The target is a density of 3.85 g/cm³, within 0.07 g/cm³, among 11 crystals of space group P2/m that contain sulfur. Each candidate's density is calculated in turn with PET-OMat-S+D3(BJ) in UPET. Each candidate's mean atomic mass is known beforehand and listed here.

| candidate | mean atomic mass (u) |
|---|---|
| W2SeS3 | 90 |
| Bi2Se2S | 122 |
| Sn2TeSe2S | 93 |
| Hf3TiS8 | 70 |
| PtSnS4 | 74 |
| Mo2Se3S | 77 |
| SiSeS | 46 |
| HfPtS4 | 84 |
| BiSbSe2S | 104 |
| FeSeS | 56 |
| PtSnSe2S2 | 89 |

The choice of candidates rests on earlier results for crystals of space group P2/m that contain sulfur: those with a higher mean atomic mass mostly have a higher density. FeSeS comes first. The calculation gives 6.28 g/cm³. That is too high, so the next candidate has a lower mean atomic mass: SiSeS, at 46 u. It gives 3.89 g/cm³. That meets the target of 3.85 g/cm³, and the search stops after two runs.